## The mean nearest-neighbour distance of crystals of space group P-43m and the search for a set value

Goal: a mean nearest-neighbour distance of 2.749 Å, within 0.030 Å. Candidates: 10 crystals of space group P-43m. Method: MS2 in VASP, one candidate per run.

The mean atomic mass is already known for each candidate. The table lists it.

\begin{tabular}{lr}
\hline
candidate & mean atomic mass (u) \\
\hline
In4AsP3 & 78 \\
Sn3As4 & 94 \\
Si7Sn & 39 \\
AlIn3Sb4 & 107 \\
CrReO4 & 50 \\
In4SbP3 & 84 \\
In4As3P & 89 \\
In4BiP3 & 95 \\
Al3InSb4 & 85 \\
GaAl3N4 & 26 \\
\hline
\end{tabular}

We use a trend from earlier results. In crystals of space group P-43m, the mean nearest-neighbour distance is mostly larger when the mean atomic mass is higher.

We calculate In4SbP3 first. It gives 2.606 Å. Since the result is too low, we choose a crystal with a higher mean atomic mass. This is In4BiP3, at 95 u. Its result is 2.621 Å. Too low. We move to a higher mean atomic mass and pick AlIn3Sb4, whose mean atomic mass is 107 u. This gives 2.739 Å. So this is the crystal we were looking for.